Which of 10 crystals that contain indium has a band gap of 2.1 eV, within 0.1 eV? We calculated the band gap with r2SCAN in GPAW, one candidate at a time. We took the structures from earlier relaxations with PBE.

Below, the candidates are listed with their known mean atomic mass.

```
candidate          mean atomic mass (u)
YIn2N3 (P-3m1)                     60.1
Al3InO6 (Cm)                       29.2
InCu3O2 (P2)                       56.2
AgInTe2 (I-42d)                   119.5
Al2GaInP2N2 (Pm)                   41.1
AlGa6InP8 (Pm)                     50.5
YZnIn (Imma)                       89.7
InTlGeI3Cl3 (R3m)                  97.7
CaLiInF6 (P-31c)                   30.6
ScAlInN3 (P3m1)                    38.1
```

For crystals that contain indium, earlier results show that the band gap is mostly smaller where the mean atomic mass is higher. The search made use of this.

InCu3O2 was calculated first. It gives 0.0 eV. The value is too low. The next candidate, CaLiInF6, has a lower mean atomic mass of 30.6 u and gives 6.3 eV. A linear estimate places the target near a mean atomic mass of 47.7 u. The closest remaining candidate is AlGa6InP8, with 50.5 u, which gives 1.7 eV. A straight line through the last two results points to a mean atomic mass near 48.8 u. The nearest candidate left is Al2GaInP2N2 (41.1 u), and it gives 0.0 eV. For Al2GaInP2N2, the value went the wrong way. The mean atomic mass alone does not decide the result. To raise the result, we chose ScAlInN3, whose mean atomic mass is lower (38.1 u). This gives 2.1 eV. It is therefore the crystal we were looking for. The search took five runs.